To find the strain along [010] under uniaxial stress that gives GaInO3 (Cm) a mean nearest-neighbour distance of 1.969 Å within 0.001 Å, I ran a series of PBE+D3 calculations with CP2K. I could run the calculations only at the following settings: -3, -1.5, 0, +1.5 and +3 %.

My first calculation was made at +3 % and gave 1.985 Å. The last result was too high, and because stretching a crystal usually moves its atoms apart, the following run used +1.5 %. It returned 1.982 Å.

The change was in the right direction but too small. A run at 0 % gave 1.978 Å. The last two runs, joined by a straight line, point to about -3.4 %. I therefore calculated at -3 % and obtained 1.969 Å. The result meets the target of 1.969 Å within the tolerance, which ended the search after four runs.